Sought: the strain along [010] under uniaxial stress that brings the mean nearest-neighbour distance of In5Sb3P2 (Imm2) to 2.645 Å, within 0.001 Å. Each run uses PET-MAD-S 1.6 in UPET. The available settings are -1, 0, +1 and +2 %. No other setting can be run.

A first run at +1 % yields 2.649 Å.

It is known that stretching a crystal usually moves its atoms apart. Because the current value is too high, the next run used 0 % and obtained 2.645 Å. This is within the tolerance. The search is complete after two runs.